## The biaxial strain in the (001) plane at which OsSbSe (P2_1/c) reaches the wanted density

To find the biaxial strain in the (001) plane at which OsSbSe (P2_1/c) has a density of 10.49 g/cm³ (within 0.01 g/cm³), I did a series of CHGNet 0.3.0 runs with the chgnet package. The set-up only allows runs at 0, +0.8, +1.6 and +2.4 %, so I can't check any intermediate values.

At 0 %, the starting point, the result was 10.58 g/cm³. Because stretching a crystal usually lowers its density, a value that is too high tells you which side of the range to search. I therefore went to +1.6 % and got 10.49 g/cm³. That falls within the tolerance, so no further runs were needed.